Target maximum zone-centre phonon frequency without LO shift for WO3 (ReO3 type): search over biaxial strain in the (001) plane

Task: find the biaxial strain in the (001) plane at which the maximum zone-centre phonon frequency without LO shift of WO3 (ReO3 type) reaches 603.32 cm⁻¹, within 4.00 cm⁻¹. Each run calculates the maximum zone-centre phonon frequency without LO shift with AM05 in VASP. Only the settings -1, -0.5, 0, +0.5 and +1 % are available for runs.

The first run, at 0 %, gives 573.70 cm⁻¹.

To find the direction from a result that is too low, a second run is made at +0.5 %, giving 571.88 cm⁻¹.

The last step went the wrong way, so the next run is at -1 %, on the other side. It gives 615.78 cm⁻¹.

The last two runs give a linear estimate of about -0.57 %, so the next run is at -0.5 %, the nearest available setting. It gives 594.03 cm⁻¹.

The target 603.32 cm⁻¹ lies between the results for the neighbouring settings -1 % and -0.5 %, but neither is within the tolerance. The closest is -0.5 %, with 594.03 cm⁻¹. A straight line between the two results reaches the target at about -0.71 %.